The question is which strain along [010] under uniaxial stress brings the transverse strain of AlGa3O6 (Cm) to -0.27 %, within 0.05 %. It is answered with PBEsol in VASP. Values are available at -2, -1, +1 and +2 %. Other settings have no entries.

The first run, at +2 %, gives -0.50 %. So far the result is too low. We know that a crystal that is stretched in one direction usually shrinks across it. This points to -1 %, which gives 0.26 %. Drawing a straight line through the last two results puts the target near +1.1 %. The closest setting we can use is +1 %. The result is -0.25 %. This is within the tolerance. The search ends here.